### Matching a wanted electron–phonon coupling constant among crystals of space group I4mm that contain germanium

The search covers 10 crystals of space group I4mm that contain germanium. The goal is an electron–phonon coupling constant of 0.52, within 0.01. One by one, candidates get an r2SCAN calculation in the unnamed plane-wave code.

Earlier calculations supply one number per candidate: its Drude plasma energy. The table gives these numbers.

| candidate | Drude plasma energy (eV) |
|---|---|
| BaIn2AuGe | 4.3 |
| SrNiGe3 | 4.8 |
| WSiGe | 2.6 |
| SrPdGe3 | 5.2 |
| SrIrGe3 | 4.1 |
| SrMg2InGe | 4.1 |
| BaCuGe3 | 4.9 |
| BaAl2AuGe | 3.9 |
| BaAuSi2Ge | 4.9 |
| SrRhGe3 | 4.2 |

Earlier results for crystals of space group I4mm that contain germanium show a pattern. Those with a higher Drude plasma energy mostly have a larger electron–phonon coupling constant. This guides the choice of the next candidate.

1. We start with SrIrGe3. The result is 0.42.
2. The result is below the target. We turn to a crystal with a higher Drude plasma energy: SrNiGe3, at 4.8 eV. Its result is 0.42.
3. That is too low. So the next crystal should have a higher Drude plasma energy. We pick BaCuGe3, with 4.9 eV. It gives 0.30.
4. The result for BaCuGe3 moved away from the target, against the rule of thumb. So the Drude plasma energy is not all that counts. The search goes on. To bring the value up, we need a higher Drude plasma energy. SrPdGe3 has 5.2 eV and gives 0.52.

The result is within the tolerance of the target value. This crystal is the answer.